**Density of Sr (bcc) as a function of share of Sr replaced by Li**

At which share of Sr replaced by Li does the density of Sr (bcc) come to 2.196 g/cm³, within 0.100 g/cm³? Calculations with PET-OMAD-S in UPET give the answer. Results can be looked up for the settings 0, 25, 50, 75 and 100 %, but not for any intermediate setting.

At 0 %, the first run gives 2.849 g/cm³. With the first run at the edge of the range and its value too high, there is just one direction left. We continue with 50 % and obtain 2.153 g/cm³. That is close enough to the target of 2.196 g/cm³, and the search ends after two runs. An interpolation between the runs suggests that exactly 2.196 g/cm³ corresponds to about 46.9 %.